The aim is to find, among 8 crystals of space group P6_3/mmc, one with an effective hole mass of 0.4 mₑ, to within 0.1 mₑ. The effective hole mass is calculated with PBE in ABINIT 10.8.3, one candidate at a time. The table sets out the band gap of every candidate, as known from earlier calculations.

| candidate | band gap (eV) |
|---|---|
| Na3Sb | 0.4 |
| Li3P | 0.7 |
| YGaO3 | 2.5 |
| NaLiS2 | 0.9 |
| Li3As | 0.6 |
| Li3Sb | 0.5 |
| Al5C3N | 1.4 |
| Li3N | 1.2 |

The choice is guided by earlier results for crystals of space group P6_3/mmc: where the band gap is larger, the effective hole mass is mostly larger too. Candidate one is Al5C3N: 0.7 mₑ. Above target. Next is Li3P, whose band gap is smaller, at 0.7 eV. It returns 0.6 mₑ. The last result is too high, so a crystal with a smaller band gap comes next: Na3Sb, at 0.4 eV. It gives 0.2 mₑ. By a linear estimate, the target corresponds to a band gap of about 0.6 eV. Of the remaining candidates, Li3As is closest at 0.6 eV. Its result is 0.5 mₑ. The result is close enough to the target, and the search among crystals stops here.